Finding the share of Ca replaced by Sr that gives Ca3AsBr3 (Pm-3m) the wanted volume per atom

We want to find the share of Ca replaced by Sr at which Ca3AsBr3 (Pm-3m) has a volume per atom of 35.4 Å³, within 0.3 Å³. The runs are done with LAK in VASP 6.6.1. Keep in mind that calculations are available only at 0, 33.3, 66.7 and 100 %, so the answer has to be one of these settings.

At 33.3 %, the first calculation yields 32.1 Å³.

The result falls short of the target. A second point is needed to see the trend, and at 100 % we find 35.5 Å³. This meets the target of 35.4 Å³ within the tolerance, so no further runs are needed.